**The work function across films that contain gallium: a search for one value**

We search 13 films that contain gallium for a work function of 4.9 eV, within 0.1 eV, calculating one candidate at a time with PBE in the unnamed code. The table lists the mean nearest-neighbour distance of every candidate, taken from earlier calculations.

| candidate | crystal structure | film | mean nearest-neighbour distance (Å) |
|---|---|---|---|
| SrAl2GaSi(11-20) | P-3m1 | 4.2 Å | 2.663 |
| Li2Ga4PtRh(10-10) | R-3m | 6.3 Å | 2.581 |
| Ga3InPt2(001) | – | 8 Å, In at the surface | 2.618 |
| Ga2Fe3Ni3(111) | – | 8 Å, Ni at the surface | 2.498 |
| Ga2InAu2(0001) | P6_3/mmc | 6.6 Å | 2.634 |
| Al5GaCo(001) | – | 13 Å, Ga at the surface | 2.603 |
| Al3Ga2(010) | C2/m | 8.8 Å | 2.777 |
| GaHg2PtPb2(11-20) | R-3m | 7.1 Å | 2.827 |
| GaCoAgO3(100) | Pmn2_1 | 8.0 Å | 1.969 |
| Al2GaNi3(11-20) | – | 8 Å, Ga at the surface | 2.459 |
| Ga3AlN4(010) | C2/m | 4.5 Å | 2.043 |
| SrZrGa2Ag2(100) | Imm2 | 8.6 Å | 2.739 |
| GaIn4Bi3As2(100) | I-4m2 | 9.2 Å | 2.762 |

The choice follows a trend seen in earlier results for films that contain gallium. Those with a larger mean nearest-neighbour distance mostly have a smaller work function.

For Ga2InAu2(0001), our first candidate, the work function is 4.1 eV. We need a higher value, so we choose Ga3AlN4(010), with a smaller mean nearest-neighbour distance of 2.043 Å. Its result is 4.7 eV. That is too low, so we turn to a crystal with a smaller mean nearest-neighbour distance: GaCoAgO3(100), with 1.969 Å. It gives 4.9 eV. That value matches the target, 4.9 eV, and the search ends after three runs.